# Finding the pressure that gives Li2TiMoO6 (P4/mmm) the wanted mean nearest-neighbour distance

At which pressure does Li2TiMoO6 (P4/mmm) have a mean nearest-neighbour distance of 1.986 Å? We accept a deviation of 0.003 Å. The calculations use vdW-DF in SIESTA 5.4.2. The available settings are 0, 5, 10 and 20 GPa. No other values can be used.

At 0 GPa, the first run gives 2.016 Å. With 5 GPa we get 2.000 Å. We chose this setting because the last value was too high and pressure usually brings the atoms closer together.

A straight line through the last two runs reaches the target at about 9.4 GPa. The nearest available setting is 10 GPa. It gives 1.986 Å. That meets the target of 1.986 Å. No more runs are needed.